The task is to find which of 11 crystals that contain sodium comes to a maximum zone-centre phonon frequency without LO shift of 171.7 cm⁻¹, allowing 2.0 cm⁻¹. The candidates are calculated with optB88-vdW in SIESTA 5.4.2, one at a time. Each candidate's mean atomic mass is known in advance and appears in the table below.

| candidate | structure | mean atomic mass (u) |
|---|---|---|
| NaSrSb | half-Heusler | 77 |
| NaYAsBr | P4/mmm | 67 |
| NaBi | P4/mmm | 116 |
| Na3Sb | P6_3/mmc | 48 |
| NaSrAs | half-Heusler | 62 |
| NaInBr4 | P3m1 | 76 |
| NaSrP | half-Heusler | 47 |
| Na2Te | antifluorite | 58 |
| NaSb | P4/mmm | 72 |
| Na2CuCl3 | P-3m1 | 36 |
| NaAs | P4/mmm | 49 |

Earlier results for crystals that contain sodium show that those with a higher mean atomic mass mostly have a lower value of the maximum zone-centre phonon frequency without LO shift. This was used to guide the choice of candidates.

The search starts with NaSrSb, which gives 146.6 cm⁻¹. The value is too low. The next choice is therefore Na2Te, which has a lower mean atomic mass of 58 u, and its result is 172.8 cm⁻¹. Since this lies within the tolerance, this crystal is the one being searched for.